I look for an effective electron mass of 0.315 mₑ, within 0.009 mₑ, among 10 crystals that contain arsenic. The calculations are done with PBEsol in Quantum ESPRESSO 7.5, one crystal at a time. For each candidate the minimum direct gap is already available from earlier calculations. I list them here.

<table>
<tr><th>candidate</th><th>structure</th><th>minimum direct gap (eV)</th></tr>
<tr><td>KMgAs</td><td>P4/nmm</td><td>1.249</td></tr>
<tr><td>Al2GaSbAs2</td><td>I-4m2</td><td>0.910</td></tr>
<tr><td>Li3As</td><td>P6_3/mmc</td><td>1.785</td></tr>
<tr><td>SrZnAsF</td><td>P4/nmm</td><td>0.685</td></tr>
<tr><td>Al4As3P</td><td>R3m</td><td>1.976</td></tr>
<tr><td>Al8As5P3</td><td>Amm2</td><td>1.296</td></tr>
<tr><td>AlGa2As2P</td><td>I-4m2</td><td>1.259</td></tr>
<tr><td>SrAsH</td><td>R3m</td><td>1.493</td></tr>
<tr><td>Al8Ga2Sb5AsP4</td><td>C2</td><td>0.675</td></tr>
<tr><td>Al4SbAs3</td><td>P3m1</td><td>0.571</td></tr>
</table>

Within crystals that contain arsenic, earlier results point to a trend: the minimum direct gap and the effective electron mass mostly increase together. I choose the next candidate with this in mind.

My first choice is Al4SbAs3, with a result of 0.143 mₑ. Since the value lies below the target, I choose a crystal with a larger minimum direct gap. This is SrAsH (1.493 eV), which gives 0.344 mₑ. A straight line through the last two results puts the target at a minimum direct gap of about 1.360 eV. Of the crystals left, Al8As5P3 comes nearest, at 1.296 eV, and it gives 0.310 mₑ. That is within the tolerance, so this is the crystal I was looking for.